## A beginner's guide to choosing among crystals that contain silver by bulk modulus

Here we search 17 crystals that contain silver for one with a bulk modulus of 180.0 GPa, with a tolerance of 4.0 GPa. Each step is a PBEsol calculation in VASP for a single candidate. Here is the volume per atom for each candidate, as found in earlier calculations.

```
candidate     structure  volume per atom (Å³)
Ti2Ag            I4/mmm                  16.5
In2Ni3Ag         P6/mmm                  16.4
Mg3Ag2S4          P-43m                  21.8
Mg3Ag2Te4         P-43m                  30.2
AgAuSn2           P-3m1                  22.5
GaInAg2O4         P-3m1                  13.3
Mg2AgAu         Heusler                  17.4
Mg4AgPd3Sb4       P-43m                  21.0
AgGaS2             P3m1                  18.3
LiAg2Sn         Heusler                  17.5
Al2CuAgTe4          I-4                  28.4
CdAg2SnTe4        I-42m                  32.8
AgNO3               R3c                  12.7
Fe3Ag        Cu3Au type                  12.6
CaAgTeF          P4/nmm                  20.1
AlCuAg             Imm2                  14.1
CdAg2Au           P-3m1                  17.4
```

When we look at earlier results for crystals that contain silver, a larger volume per atom tends to go with a lower bulk modulus. That gives us a sensible way to choose.

The first candidate is Mg3Ag2S4, and its bulk modulus comes out as 58.4 GPa. Since the value falls short, we look for a smaller volume per atom. Fe3Ag has 12.6 Å³, and its result is 179.6 GPa. This is within the tolerance of the target, so this crystal is the one we were looking for.